TiW6 (Fmmm): the biaxial strain in the (001) plane that gives a chosen density

Calculations with EAM in LAMMPS 22 Jul 2025 are used to find the biaxial strain in the (001) plane that brings the density of TiW6 (Fmmm) to 16.461 g/cm³, within 0.040 g/cm³. Calculations can be done at -1.2, 0, +1.2 and +2.4 % and at no other setting.

At 0 %, the first run gives 16.969 g/cm³. It is known that stretching a crystal usually lowers its density. With the current value too high, the search continues at +1.2 %, which yields 16.718 g/cm³. A linear estimate from the last two runs puts the target at about +2.4 %. The nearest available setting, +2.4 %, gives 16.478 g/cm³. With this value the target of 16.461 g/cm³ is met, and no further run is needed.